A search among crystals that contain iron for a given transverse speed of sound

Among 16 crystals that contain iron, we look for a transverse speed of sound of 2.771 km/s, within 0.020 km/s, and run MEAM in LAMMPS 22 Jul 2025 on one candidate at a time.

Earlier calculations give the volume per atom of each candidate, as the table lists.

\begin{tabular}{lr}
\hline
candidate & volume per atom (Å³) \\
\hline
FeCo3 (C2/m) & 11.30 \\
Fe7Ni2 (P-31m) & 11.67 \\
FeCo2Ni (P3m1) & 11.22 \\
MnFe2CoNi8 (Pmm2) & 11.25 \\
MnFeCo2 (P4/mmm) & 11.48 \\
MnFe2Co3 (Cmmm) & 11.56 \\
MnFe2Co (C2/m) & 11.68 \\
MnFe4Co3 (Pm) & 11.59 \\
FeNi2 (I4/mmm) & 11.34 \\
MnFe2Co2Ni7 (Pmmm) & 11.26 \\
Mn2FeNi5 (Pmmm) & 11.44 \\
MnFe2Ni9 (Cmmm) & 11.26 \\
MnFe2Co (Pmmm) & 11.60 \\
MnFeCo6 (P4/mmm) & 11.24 \\
FeCoNi6 (Pmm2) & 11.14 \\
Fe4Co3 (R3) & 11.53 \\
\hline
\end{tabular}

Earlier work on crystals that contain iron shows the transverse speed of sound mostly falling as the volume per atom rises, so candidates with a larger volume per atom are expected to have a lower transverse speed of sound. The search starts with FeNi2 and yields 2.877 km/s. Too high. The next candidate, MnFeCo2, has a larger volume per atom (11.48 Å³) and yields 2.618 km/s. A linear estimate from the last two results suggests a volume per atom of about 11.40 Å³. Among those left, Mn2FeNi5 is closest with 11.44 Å³. Its result is 2.871 km/s. After three runs, the search ends without a match. The results so far and the search rule place the volume per atom of the wanted crystal between 11.44 Å³ and 11.48 Å³, yet none of the untried candidates falls in that range. The closest result belongs to Mn2FeNi5, at 2.871 km/s.